This page records a search among 11 crystals of space group C2/m for an effective electron mass of 0.20 mₑ (tolerance 0.02 mₑ). Each candidate was calculated individually with PBE as implemented in CP2K 2026.2.

Earlier calculations provide the minimum direct gap for every candidate, as given in the following table.

```
candidate  minimum direct gap (eV)
AlInO3                       1.917
SiGeSn2O8                    0.953
Mg4ZrSiO8                    3.156
BaSnP2O8                     3.399
Sr2ScTaO6                    3.398
Na5I2Cl3                     3.493
AlInSi2O7                    2.935
TlAu3S2                      0.744
V2Cd2O7                      2.601
LaLuCu2O4                    2.466
InCu7O4                      0.628
```

Earlier results for crystals of space group C2/m show that those with a larger minimum direct gap mostly have a larger effective electron mass. This tendency guides the choice of the next candidate.

1. The search begins with AlInO3, which gives 0.24 mₑ.
2. The next candidate is SiGeSn2O8, selected for its smaller minimum direct gap of 0.953 eV, since the previous value was too high. Its result is 0.20 mₑ.

Since the value is within the tolerance, this crystal is identified as the one sought, and no further candidates need to be examined.